How the strain along [11-20] under uniaxial stress must be set to reach the wanted density in AlPO4 (P3_221)

Which strain along [11-20] under uniaxial stress gives AlPO4 (P3_221) a density of 2.490 g/cm³, within 0.004 g/cm³? Runs with PET-OMat-S in UPET settle this. Calculations can only be run at the following settings: -4.5, -3, -1.5 and 0 %.

We start at -4.5 % and obtain 2.549 g/cm³. The current result is too high. Given that stretching a crystal usually lowers its density, -3 % is the sensible next choice, and it yields 2.519 g/cm³. Linearly, the target would lie at about -1.5 %. The closest setting available is -1.5 %. It gives 2.490 g/cm³. This falls within the tolerance, which ends the search.